Calculations with PET-MAD-S 1.6 in UPET 0.3.1 are used to find the biaxial strain in the (001) plane at which ReW3 (P2/m) attains a density of 19.38 g/cm³, to within 0.03 g/cm³. Runs can be carried out at -1, 0, +1 and +2 %, and at no other setting.

The first run, at 0 %, gives 19.63 g/cm³. Physical reasoning fixes the next step. The present value is too high, and stretching a crystal usually lowers its density, so the search continues with +2 %, giving 19.17 g/cm³. A straight line through the last two runs reaches the target at about +1.1 %. The nearest available setting is +1 %, which gives 19.40 g/cm³. With the result inside the tolerance, the search is complete after three runs.